**Finding a crystal with a set band gap among crystals that contain phosphorus**

To find the crystal among 13 crystals that contain phosphorus whose band gap is 0.86 eV, within 0.05 eV, the candidates were calculated one by one with PySCF at the PBE level. For the structures, I used geometries that had been relaxed earlier with LDA.

The following table gives the mean atomic mass of each candidate, which was known before the search.

```
candidate    structure  mean atomic mass (u)
In4Sb2AsP          I-4                101.09
B4SbP3           P-43m                 32.24
In4Sb2AsP         Aem2                101.09
Ta2PC           P4/mmm                101.22
B4Sb3P           P-43m                 54.94
BP         zinc blende                 20.89
Al2AsP            P3m1                 39.96
Ga3SbP2           P3m1                 65.48
B2SbP            P-4m2                 43.59
GaInP2            P3m1                 61.62
Al3SbP2           P3m1                 44.11
In3SbP2           P3m1                 88.03
In4Sb2AsP        I-42m                101.09
```

The choice of candidates was guided by earlier results for crystals that contain phosphorus, which show that those with a higher mean atomic mass mostly have a smaller band gap.

The search begins with Ga3SbP2, for which the calculation gives 0.00 eV. This is too low, so the next candidate should have a lower mean atomic mass: BP, with a mean atomic mass of 20.89 u, which gives 1.26 eV. A straight line through the last two results puts the target at a mean atomic mass of about 35.05 u. Of the remaining candidates, B4SbP3 comes closest with 32.24 u, and it gives 0.95 eV. According to a straight line through the last two results, a mean atomic mass of about 35.54 u should meet the target. The closest of the remaining crystals is Al2AsP, with 39.96 u, which gives 1.29 eV. Contrary to the rule of thumb, the result for Al2AsP went away from the target, showing that the mean atomic mass is not all that counts, and so the search carries on. Because the last result is too high, GaInP2 was taken next, as its mean atomic mass of 61.62 u is higher, and the calculation gives 0.78 eV. Drawing a straight line through the last two results, the target would be reached at a mean atomic mass of about 58.22 u, so the nearest remaining candidate, B4Sb3P (54.94 u), was calculated next and gives 0.83 eV. This value is sufficiently close to the target, so this crystal is the one the search was aiming for.